ZrHf3O8 (Amm2): band gap against strain along [001] under uniaxial stress

Aim: find the strain along [001] under uniaxial stress at which ZrHf3O8 (Amm2) has a band gap of 4.43 eV, within 0.01 eV, using optB88-vdW in CP2K. Before these calculations, the crystal structures had been relaxed with r2SCAN. Calculations can be done at -2, -1, 0, +1 and +2 % and at no other settings.

The first run, at -1 %, gives 4.35 eV. The result is too low. To find the direction, a second run is made at +1 %, which gives 4.45 eV.

The target lies between the results at -1 % and +1 %, so the next run is at 0 %, between them: 4.43 eV. This is within tolerance of the target, so the search ends.